# Adjusting the biaxial strain in the (100) plane to reach a target mean nearest-neighbour distance in InCuSe2 (I-42d)

At which biaxial strain in the (100) plane does the mean nearest-neighbour distance of InCuSe2 (I-42d) come to 2.4545 Å, within 0.0009 Å? This is found out here by a series of calculations with PBEsol, carried out in GPAW 26.7.0. Calculations can be run only at the following settings: 0, +0.8, +1.6 and +2.4 %.

First, the calculation is run at +2.4 %, giving 2.4666 Å. A value that is too high has been obtained. As stretching a crystal usually moves its atoms apart, the next run is made at +0.8 %. This run yields 2.4571 Å.

From the last two runs, a straight line gives about +0.36 % for the target. The closest available setting, 0 %, is chosen, and 2.4527 Å is found. For the target of 2.4545 Å, the two neighbouring settings 0 % and +0.8 % bracket the value, but each misses it by more than the tolerance. The closest result is therefore taken: 2.4527 Å, obtained with 0 %. A linear estimate places the target at about +0.33 %.

The runs are collected in the following table in the order in which they were carried out.

| strain (%) | mean nearest-neighbour distance (Å) |
|---|---|
| 2.4 | 2.4666 |
| 0.8 | 2.4571 |
| 0 | 2.4527 |